For ZnHgS2 (P3m1), we look for the strain along [0001] under uniaxial stress that brings the volume per atom to 23.012 Å³, allowing a tolerance of 0.010 Å³. Each run is a calculation with PW91 in SIESTA. We should keep in mind that runs can only be made at the following settings: -1.6, -0.8, 0, +0.8 and +1.6 %.

At 0 %, the starting point, the result is 23.064 Å³. The value so far is too high. Since stretching a crystal usually gives it more volume, the next setting should lie on the side this indicates, and so we take -0.8 %, which gives 23.013 Å³. That meets the tolerance, and we can stop after two runs.